We search among 10 sheets that contain sulfur for one whose interlayer binding energy equals 0.407 J/m² to within 0.010 J/m². Each candidate is calculated in turn, using r2SCAN+D3(BJ) in VASP 6.6.1.

Earlier calculations give the layer spacing of each candidate, and these values are listed in the table below.

| candidate | form | layer spacing (Å) |
|---|---|---|
| Bi2S3 | parallel, S over S | 10.210 |
| GaInSeS | parallel, Se over a hollow | 8.133 |
| SnS2 | turned 180°, S over S | 6.685 |
| WTeS | turned 180°, S over a hollow | 6.764 |
| SnTeS | parallel, Te over Sn | 6.437 |
| TaS2 | parallel, S over Ta | 6.063 |
| BiSbTe2S | parallel, Te over S | 11.007 |
| SnSeS | turned 180°, Se over Se | 6.094 |
| GaS | turned 180°, S over a hollow | 7.779 |
| MoTeS | parallel, Te over Mo | 6.669 |

Since earlier results for sheets that contain sulfur show that a larger layer spacing mostly goes with a lower interlayer binding energy, the layer spacing of each candidate serves as a guide in choosing which one to try. Taking BiSbTe2S first, we obtain 0.183 J/m². Since the value lies below the target, we turn to a crystal with a smaller layer spacing, namely WTeS with 6.764 Å, and obtain 0.412 J/m². Because this result meets the target of 0.407 J/m² within the tolerance, this crystal is the one the search was after.